Searching crystals of space group I4/mmm for a wanted shear modulus

The task is to find which of 9 crystals of space group I4/mmm has a shear modulus of 27.6 GPa, within 5.0 GPa. For this, the shear modulus of one candidate after another is calculated with PBEsol, using VASP. The volume per atom of each candidate is known from earlier calculations and is listed in the following table.

| candidate | volume per atom (Å³) |
|---|---|
| Hf2NbC3 | 11.768 |
| LaFe2P2 | 15.284 |
| NbMo2 | 15.995 |
| ScAu2 | 17.826 |
| LaAl4 | 20.765 |
| Sn4PbTe4Se | 30.540 |
| NbW4 | 16.031 |
| Pt3Re | 14.728 |
| Ni2Si | 12.090 |

Earlier results for crystals of space group I4/mmm show that those with a larger volume per atom mostly have a lower shear modulus. This is used to guide the choice of the next candidate. A value of 105.3 GPa is obtained for NbMo2, the first candidate. This result is too high, so a crystal with a larger volume per atom is chosen next: LaAl4, whose volume per atom is 20.765 Å³. It gives 30.0 GPa. The crystal that was sought has thus been found.